Worked exercise: from a list of 12 crystals that contain magnesium, identify one with a heat capacity at 300 K of 24.4 J/(K·mol of atoms), give or take 0.1 J/(K·mol of atoms). The calculations use r2SCAN in VASP 6.6.1 and are done one by one.

For each candidate the volume per atom has been calculated before, and the values are listed in the table.

```
candidate     structure  volume per atom (Å³)
Mg2Ge            P4/nmm                 20.21
MgHgTe2           P-4m2                 34.60
MgSe        zinc blende                 26.18
Mg2TeSe           P-4m2                 29.76
Mg2TeS            I-42d                 27.58
Mg2TeSe           I-42d                 29.71
MgSe                R3m                 26.18
MgSiAsP      I2_12_12_1                 22.02
MgHg3Te4          P-43m                 35.08
MgTe                R3m                 33.73
Mg2Ge      antifluorite                 21.39
MgHgO2             R-3m                 13.36
```

Earlier results for crystals that contain magnesium show that those with a larger volume per atom mostly have a higher heat capacity at 300 K. We use this to guide the choice. The search opens with MgSe (R3m), which gives 23.0 J/(K·mol of atoms). Since the value is too low, we choose MgTe, with a larger volume per atom of 33.73 Å³, and obtain 23.5 J/(K·mol of atoms). That is too low, so we turn to a crystal with a larger volume per atom: MgHg3Te4, whose volume per atom is 35.08 Å³. It gives 24.4 J/(K·mol of atoms). This crystal is therefore the one we wanted, found after three runs.